**Dependence of the mean nearest-neighbour distance of TiN (rock salt) on strain along [110] under uniaxial stress**

This search determines the strain along [110] under uniaxial stress that brings the mean nearest-neighbour distance of TiN (rock salt) to 2.099 Å (tolerance 0.001 Å). Each run is an r2SCAN calculation in the unnamed code. Runs are available only at -3.6, -2.4, -1.2 and 0 %.

A first calculation at −3.6 % yields 2.092 Å. Because stretching a crystal usually moves its atoms apart, a value that is too low calls for a move toward −2.4 %. That run gives 2.099 Å. This meets the target of 2.099 Å within the allowed deviation. No further runs are needed.